### Screening crystals of space group Imm2 by minimum direct gap

We calculate the minimum direct gap of 12 crystals of space group Imm2 one by one with LDA in FLEUR until one reaches 0.9 eV within 0.1 eV. The crystal structures come from an earlier relaxation with PBE.

The table below lists the mean atomic mass of each candidate, which is already known.

```
candidate,mean atomic mass (u)
Si2Sn,58.29
Al2InSb3,89.01
Cs2SnI4Br2,116.88
LaAl2BiO6,49.78
Al2InP3,43.62
MgCd2Se2S,73.19
MgZnPbS3,65.51
ScAlInN3,38.13
Ga3SbP2,65.48
LaLuAl2O6,46.38
LaScAl2O6,33.38
SiGe,50.36
```

The search relies on earlier results for crystals of space group Imm2, in which a higher mean atomic mass mostly comes with a smaller minimum direct gap. Our first calculation, for LaLuAl2O6, yields a minimum direct gap of 4.4 eV. To bring the value down, we take Cs2SnI4Br2, a crystal with a higher mean atomic mass of 116.88 u. The result is 0.3 eV. The last value lies below the target, so the next candidate needs a lower mean atomic mass. We choose Al2InSb3 (89.01 u), which gives 0.4 eV. We are below the target and move to a lower mean atomic mass: MgCd2Se2S, at 73.19 u, yields 0.9 eV. With this result the crystal matches 0.9 eV, and the search stops after four runs.